This search targets a mean nearest-neighbour distance of 2.122 Å (within 0.010 Å) for YSc4N5 (C2/m), varying the share of Sc replaced by Al. All runs use PBEsol in VASP 6.6.1. Runs can be performed at 0, 25, 50, 75 and 100 %, but not at any intermediate setting.

At 75 %, the first result is 2.066 Å.

The result falls short of the target, and with one point the direction is unclear. At 25 % we obtain 2.159 Å.

By a linear estimate the target lies near 45 %. The nearest setting we can use is 50 %, which gives 2.128 Å.

This lies within the tolerance, which completes the search.